Calculations with MACE-MPA-0 in MACE search 9 crystals that contain tungsten for a maximum zone-centre phonon frequency without LO shift of 280.9 cm⁻¹, within 20.0 cm⁻¹, one candidate at a time. Earlier calculations supply the volume per atom for all candidates, and the table below lists them.

\begin{tabular}{lr}
\hline
candidate & volume per atom (Å³) \\
\hline
NbWC (P4/nmm) & 13.28 \\
WC (zinc blende) & 12.53 \\
HfWGe2O8 (Cmm2) & 11.09 \\
Co3Pd3PtW (P-4m2) & 13.74 \\
TiTaCo9W (P4mm) & 11.89 \\
Li2TiWO6 (R3) & 10.54 \\
Cr2WSi6 (C222) & 12.56 \\
MnW3 (R-3m) & 15.22 \\
Cu2W (P6/mmm) & 13.07 \\
\hline
\end{tabular}

The search draws on a trend among crystals that contain tungsten: in earlier results, those with a larger volume per atom mostly show a lower maximum zone-centre phonon frequency without LO shift. The search starts with Co3Pd3PtW, whose maximum zone-centre phonon frequency without LO shift comes out at 211.1 cm⁻¹. Too low, so we pick a crystal with a smaller volume per atom. The choice is Cu2W, at 13.07 Å³, which gives 274.0 cm⁻¹. This matches the target of 280.9 cm⁻¹, and the search stops after two runs.